The aim here is to find the shear strain between [110] and [001] that gives SrTiO3 (cubic perovskite) a maximum zone-centre phonon frequency without LO shift of 703.2 cm⁻¹ within 0.7 cm⁻¹. All calculations were done with rigid-ion Morse in LAMMPS 22 Jul 2025. Only 0, +0.75, +1.5 and +2.25 % can be used as settings.

I started at 0 %, which gives 689.1 cm⁻¹. The value from the first run, taken at an end of the range, was too low. The settings left to try all lie on the same side of it. Of these, +1.5 % is next, with a result of 698.5 cm⁻¹.

Drawing a straight line through the two most recent results puts the target at roughly +2.25 %. The nearest setting I can use is +2.25 %. It gives 703.2 cm⁻¹. This falls within the tolerance, which ends the search after three runs.